Here is how I looked for the share of N replaced by C that brings the lattice parameter c of VN (WC type) to 2.653 Å, within 0.001 Å. All runs used PET-MAD-S 1.6 in UPET. Keep in mind that the calculations can only be done at 0, 5.56, 12.5 and 25 %.

At 12.5 %, the first result was 2.645 Å. The value was below the target, so I added a run at 0 % to see the direction. That gave 2.640 Å.

On the other side, at 25 %, the result was 2.653 Å, after the last step had gone the wrong way. With that, the target of 2.653 Å is met within the tolerance, and the search is done.